Biaxial strain in the (001) plane required for a given band gap in Mg6ZnCdO8 (P4/mmm)

The biaxial strain in the (001) plane at which Mg6ZnCdO8 (P4/mmm) attains a band gap of 2.90 eV, within 0.01 eV, is sought through calculations with HSE06@PBE in GPAW. All structures are those obtained by prior relaxation with PBE. Results are available solely for -0.75, 0, +0.75 and +1.5 %.

At 0 % the result is 2.73 eV.

The value is too low, and one run does not show which way to go, so -0.75 % is tried next: 2.67 eV.

By a straight line through the two latest runs, the target lies at about +2.12 %, so +1.5 % is next, giving 2.90 eV.

This meets the target within the tolerance and concludes the search.